For NaBi (P4/mmm), the question is which thickness of a film with (110) faces yields a density of states near the Fermi level of 0.25 states/eV per atom within 0.01 states/eV per atom. Calculations with r2SCAN, carried out in GPAW 26.7.0, provide the answer. Calculations are available only at the following settings: 4.8, 9.6, 14.4 and 19.2 Å.

We begin at 9.6 Å, where the calculation yields 0.35 states/eV per atom. Being above the target, this result calls for a second run to fix the direction. At 14.4 Å, the value is 0.42 states/eV per atom.

Since the value moved in the wrong direction, we turn to 4.8 Å, on the opposite side, which gives 0.25 states/eV per atom. The value falls within the tolerance, and the search stops here, having used three runs.